Which share of Te replaced by Se gives Cd4HgTe5 (Imm2) the wanted formation energy

The question is at which share of Te replaced by Se the formation energy of Cd4HgTe5 (Imm2) reaches -0.4397 eV/atom, within 0.0080 eV/atom. I answered it with PBEsol calculations in VASP 6.6.1. Runs are possible only at 0, 40, 60, 80 and 100 %.

Starting at 0 % gives -0.3300 eV/atom. With the first run at the limit of the range giving a value that was too high, every remaining setting lies on one side of it. Next in line was 40 %, which gave -0.3814 eV/atom.

The last two runs give a linear estimate of about 85 %. The next run is at 80 %, the nearest setting, and gives -0.4436 eV/atom. That is close enough to -0.4397 eV/atom, so no further runs are needed.

All runs described above are listed below in the order they were made.

| share replaced (%) | formation energy (eV/atom) |
|---|---|
| 0 | -0.3300 |
| 40 | -0.3814 |
| 80 | -0.4436 |